## Search over biaxial strain in the (0001) plane for the wanted mean nearest-neighbour distance of Co5Cu (P-6m2)

This part of the work searches over biaxial strain in the (0001) plane for Co5Cu (P-6m2) until its mean nearest-neighbour distance matches 2.4585 Å to within 0.0008 Å, using PBE calculations in VASP. We can carry out the calculations at -3, -1.5, 0, +1.5 and +3 %, and at no other settings.

The first run, at 0 %, gives 2.4567 Å. So far the result is too low. Since stretching a crystal usually moves its atoms apart, we moved to +1.5 % next, and that gave 2.4609 Å. The search ends without a match. The target of 2.4585 Å falls between the results for 0 % and +1.5 %, two neighbouring settings, yet both miss the tolerance. 0 % comes closest at 2.4567 Å, and interpolating linearly puts the target at roughly +0.6 %.